I looked for the biaxial strain in the (10-10) plane that brings the density of TaGe2 (P6_222) to 12.01 g/cm³, within 0.04 g/cm³, using r2SCAN in VASP 6.6.1 and trying one setting after another. Runs are possible only at -4.5, -3, -1.5 and 0 %, so that is the set of settings to choose from.

The first run, at 0 %, gave 11.26 g/cm³. The value so far was too low, and since stretching a crystal usually lowers its density, the next setting had to lie on the side that corrects this. I chose -1.5 %, which gave 11.51 g/cm³. On a straight line through the previous two points the target falls at about -4.5 %. Taking the nearest setting, -4.5 %, gave 11.99 g/cm³. Since this lies within the tolerance, the search was complete after three runs.